### Finding the biaxial strain in the (001) plane at which Al3Ga2As5 (I-4m2) reaches a chosen minimum direct gap

The aim here is to find the biaxial strain in the (001) plane at which the minimum direct gap of Al3Ga2As5 (I-4m2) reaches 1.408 eV, within 0.010 eV. This is done with calculations using revPBE+D3(BJ) in CP2K 2026.2. It should be kept in mind that runs are possible only at -1.6, -0.8, 0, +0.8 and +1.6 %.

Starting at +0.8 %, the calculated value is 1.232 eV. So far the value is too low, and one run cannot tell which way to go. The second run, at -0.8 %, gives 1.367 eV. The last two results suggest, using a straight line, that the target lies at about -1.29 %. The run at -1.6 %, the nearest available setting, gives 1.404 eV. The result is within the tolerance, so the search is complete after three runs.